For W2MoO9 (P4/mmm), the pressure is varied until the calculated lattice parameter a equals 3.8143 Å within 0.0030 Å. All runs use PBE in CP2K 2026.2. Calculations are available only at the settings 0, 2.5, 5, 7.5 and 10 GPa.

The initial run is made at 10 GPa and gives 3.7615 Å. The value so far is too low. Since pressure usually shortens the lattice parameters, the next run used 7.5 GPa, which gave 3.7734 Å. A linear estimate from the last two results places the target near -1.1 GPa. The closest setting that can be used is 0 GPa, and it yields 3.8126 Å. This is close enough to the target of 3.8143 Å, and the search stops.